Finding the share of Al replaced by In at which YAl3 (Cu3Au type) reaches a wanted density of states near the Fermi level

Using Quantum ESPRESSO with optB88-vdW, we search for the share of Al replaced by In at which the density of states near the Fermi level of YAl3 (Cu3Au type) equals 0.366 states/eV per atom, allowing 0.005 states/eV per atom. We used structures previously relaxed at the PBE level. Runs can be performed at 0, 16.7, 66.7, 83.3 and 100 %, but not at any intermediate setting.

The first calculation, at 66.7 %, yields 0.419 states/eV per atom. That is above the target. A second run, at 83.3 %, gives 0.428 states/eV per atom and shows the direction. Since the value moved away from the target, we turn to 16.7 %, which yields 0.363 states/eV per atom. The result falls within the tolerance, and no further runs are needed.